The task is to find, among 12 films with (010) faces, one with an ionisation energy of 2.93 eV within 0.10 eV. Each candidate is calculated in turn with PW91 in VASP. The crystal structures were relaxed beforehand with another method, PBEsol. From earlier calculations, the candidates have the band gaps shown in the table.

```
candidate      crystal structure                    film  band gap (eV)
Ga3SbAs2(010)               Imm2                  18.5 Å            0.5
Ge2SiN4(010)              P2_1/m                   7.6 Å            1.0
SiSnSeO3(010)                  –  9 Å, Se at the surface            0.7
YNbO4(010)                  P2/c                  10.8 Å            3.1
Cu2GeS3(010)                  Cc                  16.7 Å            0.4
AlIn2P3(010)                Imm2                  18.2 Å            1.3
In3SbAsP(010)               Imm2                   8.7 Å            0.7
HfSiO4(010)                 Cmmm                  13.0 Å            1.6
YScN2(010)                  C2/m                   8.3 Å            0.3
CdAs(010)                   Pbca                  11.7 Å            0.5
ZrHfO4(010)               P2_1/m                   7.1 Å            3.5
YTaO4(010)                  P2/c                  16.3 Å            4.1
```

Earlier results for films with (010) faces show that those with a larger band gap mostly have a higher ionisation energy. This guides the choice of the next candidate. Starting with CdAs(010), the result is 4.66 eV. Since the value is too high, the search moves to a smaller band gap. The choice is YScN2(010) (0.3 eV), which gives 2.94 eV. This is the crystal that was looked for, so the search ends here.